Task: among 11 crystals that contain silicon, find one with an effective electron mass of 0.690 mₑ, within 0.050 mₑ. Each candidate is calculated in turn with PBEsol in VASP.

Earlier calculations give the minimum direct gap of each candidate. The table lists them.

```
candidate   structure  minimum direct gap (eV)
Cd4SiGeO8        P2/m                     0.79
ZnSiSbP    I2_12_12_1                     0.37
TiSiO4           Ima2                     3.74
ZnSiAsP    I2_12_12_1                     1.09
Cd2SiGeO6         R-3                     1.83
SiSe2          C222_1                     1.89
ZrHfSiO6         P3m1                     2.39
HfSi2GeO8          Pm                     1.93
ZnSiO3           Imm2                     2.51
HfSi3C4           R3m                     1.38
HfSi2GeO8        C2/m                     3.24
```

Earlier results for crystals that contain silicon show that a larger minimum direct gap mostly goes with a larger effective electron mass. We use this to choose.

Start with ZrHfSiO6. The result is 1.378 mₑ. That is too high. So a crystal with a smaller minimum direct gap is next: SiSe2, with 1.89 eV. It gives 1.029 mₑ. The last two results give a straight line. The target lies at a minimum direct gap of about 1.40 eV. Of the candidates left, HfSi3C4 is closest (1.38 eV). It gives 0.698 mₑ. This crystal fits. The search stops here.